# Locating a wanted change in volume per atom among point defects in crystals that contain sulfur

Which of 10 point defects in crystals that contain sulfur reaches a change in volume per atom of 0.416 %, within 0.100 %? To answer this, the change in volume per atom is calculated with PBE+D3(BJ) in GPAW 26.7.0, one candidate after another.

For each of the candidates, the distance to the site's neighbours is known from previous calculations, as summarised in the table that follows.

```
candidate  crystal structure                      defect  mean distance to neighbours (Å)
TiSnSeS3                P3m1                    16.7% As                            2.607
ZrSnSe2S2               P3m1  Br-doped, cell of 24 atoms                            2.875
WMoSeS3                 P3m1  Ta-doped, cell of 36 atoms                            2.495
V2SeS3                  P3m1                    16.7% Br                            2.505
NbMo3SeS7               P3m1   P-doped, cell of 36 atoms                            2.459
MoS2                P6_3/mmc   W-doped, cell of 24 atoms                            2.401
W3MoSe4S4              P-6m2                     8.33% P                            2.411
WMoTeS3                 P3m1  Cl-doped, cell of 24 atoms                            2.534
W2SeS3                  P3m1                       25% V                            2.358
TaMoSe2S2              P-6m2                      25% Sb                            2.747
```

Among point defects in crystals that contain sulfur, a larger distance to the site's neighbours has mostly gone together with a larger change in volume per atom in earlier results, which provides a guide for the search.

1. The search opens with P-doped NbMo3SeS7, for which the change in volume per atom comes to −0.162 %.
2. With the value too low, the next choice is Cl-doped WMoTeS3, which has a larger distance to the site's neighbours of 2.534 Å and gives 0.398 %.

This crystal thus meets the target of 0.416 %, which concludes the search.